Effect of biaxial strain in the (10-10) plane on the density of GaInAs2 (P3m1)

The biaxial strain in the (10-10) plane is varied until the calculated density of GaInAs2 (P3m1) comes within 0.009 g/cm³ of 5.368 g/cm³. All runs use r2SCAN in GPAW 26.7.0. The setting can take only the values 0, +0.8, +1.6 and +2.4 %, and no others are available for calculation.

At +2.4 %, the first run yields 5.250 g/cm³. At this stage the result was too low. It is known that stretching a crystal usually lowers its density. Accordingly, the search moved to +1.6 %, where the calculated value was 5.307 g/cm³.

The straight line through the two most recent points crosses the target at about +0.74 %. A run at +0.8 %, the nearest available setting, gives 5.365 g/cm³. As this is within the tolerance of the target value, no further runs were made. The search required three runs.